Which of 13 crystals of space group R-3m has a mean nearest-neighbour distance of 2.8484 Å, within 0.0400 Å? We calculate the mean nearest-neighbour distance with LDA in SIESTA 5.4.2, one candidate at a time.

The following table gives the known mean atomic mass for every candidate.

| candidate | mean atomic mass (u) |
|---|---|
| ZrNCl | 47 |
| CdZnS2 | 60 |
| ZrPbN2 | 82 |
| GeSn4 | 109 |
| Bi2Te3 | 160 |
| YAlN2 | 36 |
| NiPt | 127 |
| CoPdMo2Si2 | 69 |
| K2BrCl | 48 |
| MgNiO2 | 29 |
| LiCoO2 | 24 |
| Hg2TeSe | 152 |
| AlInP2 | 51 |

Earlier results for crystals of space group R-3m show that those with a higher mean atomic mass mostly have a larger mean nearest-neighbour distance as well. We use this to guide the choice among the candidates.

The search opens with NiPt, whose calculated mean nearest-neighbour distance is 2.5789 Å.

We are too low, which points to a crystal with a higher mean atomic mass. With 160 u, Bi2Te3 fits, and it gives 3.0970 Å.

From a straight line through the previous two results, the target should sit at a mean atomic mass near 144 u. The best match left is Hg2TeSe, whose mean atomic mass is 152 u, and it gives 2.8663 Å.

This is the crystal that meets the target, found after three runs.